### Crystals that contain silicon: selection by minimum direct gap

Which of 12 crystals that contain silicon has a minimum direct gap of 2.166 eV, within 0.100 eV? Candidates are run in turn with WC in FLEUR MaX-R8.1. All structures were first relaxed with r2SCAN and then used as input. The mean atomic mass is already known for all candidates and is listed as follows.

| candidate | structure | mean atomic mass (u) |
|---|---|---|
| Ca2TiSiO6 | Fm-3m | 25 |
| SiGe5N8 | F-43m | 36 |
| SiC | wurtzite | 20 |
| HfSiSn2O8 | Immm | 48 |
| Be2SiSnP4 | I-4 | 36 |
| Hf5SiN8 | F-43m | 74 |
| ZrSiC2 | R3m | 36 |
| Ag4SiGeS6 | P1 | 60 |
| LaSiO | R-3m | 61 |
| SiGe5N8 | R-3m | 36 |
| SiGe | I-4m2 | 50 |
| SiGeO4 | I4_1md | 27 |

Among crystals that contain silicon, a higher mean atomic mass has mostly gone with a smaller minimum direct gap in earlier results, and the search uses this to choose the next candidate. Starting with Ca2TiSiO6, the calculated minimum direct gap is 2.457 eV. Too high. Moving to a higher mean atomic mass, SiGeO4 (27 u) is calculated and yields 3.172 eV. Contrary to the guiding rule, SiGeO4 is further from the target. Other factors besides mean atomic mass are involved, and the search goes on. Since the result is above target, HfSiSn2O8 is chosen for its higher mean atomic mass of 48 u. It gives 2.103 eV. HfSiSn2O8 gives 2.103 eV, which is within tolerance. The search is complete after three runs.